# Screening crystals that contain boron by band gap

Among 10 crystals that contain boron, I looked for one with a band gap of 1.9 eV, within 0.2 eV, calculating the band gap with PBE0@PBE in GPAW for one candidate at a time. The structures were not relaxed in these calculations but had been relaxed with PBEsol before. Each candidate's mean atomic mass, known in advance, is given below:

| candidate | mean atomic mass (u) |
|---|---|
| GeB12C2 (Cm) | 15 |
| NbBS4 (I4_1/amd) | 39 |
| Al4BSb5 (Imm2) | 73 |
| B2CS (R3m) | 16 |
| LiSiBO4 (I-4) | 16 |
| LiMgBO3 (C2/c) | 15 |
| Nb2B2SO7 (Cm) | 29 |
| TaBO4 (I4_1/amd) | 43 |
| BAs (wurtzite) | 43 |
| Ba3B2P4 (P2_12_12_1) | 62 |

Earlier results for crystals that contain boron show that those with a higher mean atomic mass mostly have a smaller band gap. I used this to guide the choice of candidates.

Starting with GeB12C2, I obtained a band gap of 3.9 eV.

Since this exceeds the target, I turned to a crystal with a higher mean atomic mass, namely Nb2B2SO7 (29 u), and obtained 3.1 eV.

That is too high, so I took a crystal with a higher mean atomic mass next: NbBS4, with a mean atomic mass of 39 u. It gave 2.0 eV.

This is the crystal I was looking for, so the search ends here.